From a pool of 15 crystals of space group Pmm2 that contain antimony, one candidate at a time is calculated with PET-MAD-S 1.6 in UPET, with the goal of finding a mean nearest-neighbour distance of 2.7081 Å to within 0.0100 Å. The candidates and their known values of the mean atomic mass are given in the following table.

```
candidate      mean atomic mass (u)
Al2In2Sb2AsP                     79
Cu6SnSb                          78
Cd3SbP                           98
Al4Sb2AsP                        57
Al3GaSb4                         80
In4BiSbP2                       106
Al4SbAsP2                        46
Zn3SbP                           70
Hg3SbP                          151
Al2GaInSb2As2                    79
Ag6SiSb                         100
GaIn3Sb4                        113
Al2In2SbAs3                      79
GaIn3SbP3                        79
La2Au3Sb                        165
```

Previous results for crystals of space group Pmm2 that contain antimony reveal a positive correlation: those with a higher mean atomic mass mostly exhibit a larger mean nearest-neighbour distance. This informs the order of evaluation.

The search starts with Ag6SiSb, yielding 2.8453 Å.

Since the result lies above the target, the next candidate should have a lower mean atomic mass. The choice is Zn3SbP (70 u), giving 2.5110 Å.

A linear estimate based on the two latest results gives a mean atomic mass of about 88 u. The closest remaining crystal, Al3GaSb4 (80 u), yields 2.7066 Å.

This crystal therefore meets the criterion of 2.7081 Å, and the search concludes after three runs.